Which of 9 crystals that contain tin has an effective electron mass of 1.23 mₑ, within 0.03 mₑ? The effective electron mass is calculated with LDA in GPAW 26.7.0, one candidate at a time. For the record, rev-vdW-DF2 was used to relax the crystal structures before these values were calculated.

For every candidate, earlier calculations provide the band gap, listed below.

| candidate | band gap (eV) |
|---|---|
| MgSn3O4 (P4mm) | 1.184 |
| Zn2Ge3Sn3O8 (P4mm) | 0.837 |
| SrSnO2 (P2_1/m) | 1.650 |
| ZrSn2SeS5 (P3m1) | 0.490 |
| ZnSnSe2 (R3m) | 0.548 |
| SiSnS2F2 (Pmn2_1) | 1.069 |
| Ge7SnTe3Se5 (Pm) | 0.341 |
| PtSnS4 (P-3m1) | 0.484 |
| GeSnF4 (P4/nmm) | 2.735 |

Among crystals that contain tin, a larger band gap has mostly gone with a larger effective electron mass in earlier results. That is used here to pick candidates. The first candidate is Zn2Ge3Sn3O8, with an effective electron mass of 0.66 mₑ. Since the value falls short, we turn to SrSnO2, with a larger band gap of 1.650 eV. The result is 0.92 mₑ. A straight line through the last two results puts the target at a band gap of about 2.619 eV. Of the crystals left, GeSnF4 comes nearest, at 2.735 eV, and gives 1.22 mₑ. This crystal fits the target, and the search ends here.